This search looked for a Young's modulus of 170.57 GPa, within 9.00 GPa, among 12 crystals of space group R-3m. The Young's modulus was computed candidate by candidate with MACE-MPA-0 in MACE 0.3.16. Values of mean nearest-neighbour distance for all candidates were available from earlier calculations and are tabulated below.

```
candidate   mean nearest-neighbour distance (Å)
Mg2ScAl3O8                                1.959
Zr2Co3Ni                                  2.579
Hf2Ti2C3N                                 2.224
Li4AlAgAu2                                2.657
MgCd4O5                                   2.320
GaAuO2                                    2.055
Cs5AuSb2                                  3.438
Zn2Al3InO8                                1.969
Al3Cu4                                    2.589
Hf5Al2C3                                  2.408
Fe2Co4SiPb                                2.375
Al2FeCoAs2                                2.410
```

Earlier data on crystals of space group R-3m linked a larger mean nearest-neighbour distance with a lower Young's modulus in most cases. This relation, limited to crystals of space group R-3m, directed the search.

The search began with Al2FeCoAs2, which gave 100.29 GPa. Since the value fell short of the target, Hf2Ti2C3N was chosen for its smaller mean nearest-neighbour distance of 2.224 Å. Its result was 447.93 GPa. Linear estimate of the mean nearest-neighbour distance at the target: about 2.372 Å. Nearest remaining candidate: Fe2Co4SiPb (2.375 Å). Result: 171.77 GPa. The match was found here, after three runs.